A refractive index of 1.972, within 0.020, is the target of this search among 10 crystals of space group R32. For each candidate, the refractive index is obtained from a separate PBE calculation in VASP.

Below, each candidate is listed with its band gap from earlier calculations.

| candidate | band gap (eV) |
|---|---|
| CaHfAl2O6 | 3.9 |
| SiO2 | 5.6 |
| SnO2 | 2.0 |
| Al5InN6 | 2.1 |
| BaAl2B2O7 | 4.7 |
| CO2 | 5.7 |
| TiO2 | 3.5 |
| NaBe2BO3F2 | 5.6 |
| MgGeO3 | 2.7 |
| AlIn2BO6 | 2.1 |

For crystals of space group R32, it is known from earlier results that a larger band gap is mostly accompanied by a lower refractive index. This trend is used to select the next candidate.

For SiO2, the first candidate, the calculated refractive index is 1.454.

A smaller band gap is sought in the next candidate because the last result lies below the target. This leads to MgGeO3, with 2.7 eV, which gives 1.966.

The search is complete after two runs: MgGeO3 gives 1.966, which meets the target of 1.972.